This search concerns 9 crystals of space group P3m1, of which one with a maximum zone-centre phonon frequency without LO shift within 10.00 cm⁻¹ of 675.93 cm⁻¹ is to be found. Each candidate is evaluated separately in VASP with PBEsol. Earlier calculations provide the mean nearest-neighbour distance for every candidate, as shown below.

| candidate | mean nearest-neighbour distance (Å) |
|---|---|
| ScGaAsP | 2.4330 |
| MgZnAsF | 2.1486 |
| ZnHg2Te2S | 2.5723 |
| Zn3BeS4 | 2.2356 |
| MgZn2TeS2 | 2.4115 |
| TiSiGeC | 2.0573 |
| BeHg2Te3 | 2.6242 |
| Al5InSb6 | 2.6849 |
| Al2GaNi2 | 2.4127 |

The choice of candidates is guided by earlier results for crystals of space group P3m1, in which a larger mean nearest-neighbour distance mostly goes with a lower maximum zone-centre phonon frequency without LO shift.

Starting with ZnHg2Te2S, a value of 291.79 cm⁻¹ was obtained. As the last result is too low, TiSiGeC, with a smaller mean nearest-neighbour distance (2.0573 Å), was calculated next and gave 669.32 cm⁻¹. The target of 675.93 cm⁻¹ is thereby met within the tolerance, and this crystal is identified as the one sought.